### Target volume per atom of Nb2Co2SiGe (P-4m2): determination of the strain along [001] under uniaxial stress

Calculations with PBEsol in VASP determine the strain along [001] under uniaxial stress at which the volume per atom of Nb2Co2SiGe (P-4m2) comes to 14.76 Å³, within 0.02 Å³. Runs can be performed at -2.4, -1.2, 0, +1.2 and +2.4 % and at no other setting.

At 0 %, the first result is 14.68 Å³. The current value is too low. It is known that stretching a crystal usually gives it more volume, so the search moves to +2.4 % and obtains 14.84 Å³. The last two runs, joined by a straight line, reach the target at about +1.2 %. The run at +1.2 %, the nearest setting, yields 14.76 Å³. The result is within the tolerance, so the search stops here, after three runs.

The runs are given below in the sequence in which they were performed.

```
strain (%),volume per atom (Å³)
0,14.68
2.4,14.84
1.2,14.76
```